Calculations with MACE 0.3.16 at the MACE-MPA-0 level were used to find the biaxial strain in the (0001) plane for which the volume per atom of Al3AsP2 (P-3m1) lies within 0.03 Å³ of 17.44 Å³. I could run the calculations only at the following settings: 0, +1, +2 and +3 %.

I began at 0 %, which gave 16.88 Å³. The last result was too low, and because stretching a crystal usually gives it more volume, the following run used +2 %. It returned 17.24 Å³. A linear estimate from the last two results puts the target near +3.1 %. I used the closest available setting, +3 %, which gave 17.43 Å³. Since this value lies within the tolerance, no further runs were needed, and the search took three runs in total.